Our question is which of 9 crystals that contain silicon has an effective electron mass of 0.775 mₑ, allowing a tolerance of 0.010 mₑ. We calculate the effective electron mass with MVS in VASP, one candidate after another. For these calculations we started from crystal structures that had been relaxed with r2SCAN.

Earlier calculations have already provided the band gap for every candidate, as shown in the table below.

```
candidate              band gap (eV)
SiSn5N8 (Pm)                     1.5
HfSi3C4 (Amm2)                   1.4
Si3SnO8 (P-4m2)                  4.8
SiSn3O8 (P-4m2)                  3.3
Si2GeSn3N8 (Cm)                  2.0
NbRhSi (half-Heusler)            0.7
SiSn2N4 (P2_1/m)                 2.1
Si5SnN8 (Pm)                     4.1
ZrSi3C4 (Amm2)                   1.2
```

A helpful pattern comes from earlier results for crystals that contain silicon: when the band gap is larger, the effective electron mass is mostly larger too. We use this to decide where to look. A first calculation for HfSi3C4 gives 0.403 mₑ. This is too low, so we next try a crystal with a larger band gap: Si5SnN8, whose band gap is 4.1 eV. It gives 0.513 mₑ. To bring the value up toward the target, we pick a crystal with a larger band gap, namely Si3SnO8 with 4.8 eV. It yields 0.777 mₑ. That is close enough to 0.775 mₑ, which makes this crystal the one we wanted. We needed three runs to find it.